The aim is to find which of 12 crystals that contain selenium has a density of 7.71 g/cm³, within 0.10 g/cm³. The density is calculated for one candidate at a time, with rev-vdW-DF2 in VASP.

For all candidates, the mean atomic mass is known in advance. It is listed in the following table.

```
candidate            mean atomic mass (u)
Ti2W2Te7Se (P3m1)                   119.6
CaZnSn2Se4 (P4mm)                    82.3
ZrMoTeSe3 (P3m1)                     91.9
PdWSe2S2 (P2/m)                      85.4
VWSe3S (P3m1)                        84.0
WMo2Te4Se2 (P3m1)                   116.0
Mg2Mn2Te2SeS (P4mm)                  65.6
Sb4Te3Se3 (Cm)                      110.7
VSnSe2S2 (P3m1)                      65.3
Ga6Te7Se2 (C2/m)                     98.0
V2W2Te5Se3 (P3m1)                   112.0
WMo3Te7Se (P3m1)                    120.3
```

Earlier results for crystals that contain selenium point to a relation between mean atomic mass and density. A higher mean atomic mass mostly comes with a higher density. The search is guided by this relation.

Sb4Te3Se3 is calculated first. The result is 6.14 g/cm³. Since the result is too low, WMo3Te7Se is chosen next for its higher mean atomic mass of 120.3 u. It yields 8.08 g/cm³. Line through the last two results: mean atomic mass ≈ 118.5 u. Nearest candidate left is Ti2W2Te7Se at 119.6 u. It gives 7.78 g/cm³. The target was 7.71 g/cm³, and this result lies within the tolerance. This crystal is therefore the one that was sought.